# Searching among crystals of space group Cmc2_1 for a target density

Here the question was which of 11 crystals of space group Cmc2_1 reaches a density of 2.098 g/cm³, to within 0.200 g/cm³. The candidates were done one after another with r2SCAN in GPAW.

Before starting, we already had the mean atomic mass for all candidates, given in the following table.

```
candidate  mean atomic mass (u)
Pt4Si3Ge                 117.15
Ge2N2O                    37.85
TaInO4                    59.96
Cs2Te3                   129.72
ScTaO4                    48.32
Cs2S3                     72.40
Na2GeS3                   35.80
LaY2AlO6                  43.97
Cs2Se3                   100.55
Si3Ge2C                   40.25
Na2S3                     28.43
```

Among crystals of space group Cmc2_1, a higher mean atomic mass has mostly gone with a higher density in earlier results. I used that to guide the choice. For the first run I took ScTaO4, and the result is 6.349 g/cm³. The value is too high. Going to a lower mean atomic mass leads to Na2S3 at 28.43 u, which gives 2.222 g/cm³. This crystal is the answer, since its result is within the tolerance of the target.